Selection of a crystal from crystals of space group R-3m by its volume per atom

The aim is to find which of 11 crystals of space group R-3m has a volume per atom of 8.762 Å³ within 0.400 Å³. Calculations with r2SCAN in the unnamed plane-wave code treat the candidates one after the other. We list the known mean atomic mass of the candidates below.

```
candidate,mean atomic mass (u)
V4C3O,32
VB2,24
Ag4Te3,116
Mg4Hg3O7,58
CaHfN2,62
Sc2CN,29
Hf2Al3Pd,91
MgZn3Se4,67
Ta5Nb,166
TiAl4,31
NiAuO2,72
```

The choice follows a trend from earlier results: among crystals of space group R-3m, a higher mean atomic mass mostly comes with a larger volume per atom. For Ta5Nb, the first candidate, the calculation gives 18.555 Å³. The result lies above the target, which points to NiAuO2 with its lower mean atomic mass of 72 u. It yields 11.387 Å³. A linear estimate from the last two results places the target near a mean atomic mass of 38 u. The nearest remaining candidate, V4C3O with 32 u, yields 9.029 Å³. This makes it the crystal sought, and the search stops here.